Which strain along [010] under uniaxial stress gives Y2TaNbO8 (C2) the required uniaxial stress

We search for the strain along [010] under uniaxial stress that brings the uniaxial stress of Y2TaNbO8 (C2) to 4.49 GPa within 0.50 GPa, using MACE-MPA-0 in MACE. We can run calculations only at -3, -1.5, +1.5 and +3 %.

At -3 %, the first run yields -5.65 GPa. The current result is too low, and more stretching needs more tensile stress. The search therefore tries -1.5 % next and obtains -2.65 GPa. A straight line through the last two runs reaches the target at about +2.1 %. The nearest available setting is +1.5 %, which gives 2.35 GPa. A linear estimate from the last two results points to roughly +2.8 %, so the next run goes to +3 %, the closest available setting, and returns 4.44 GPa. That result meets the tolerance, and the search ends after four runs.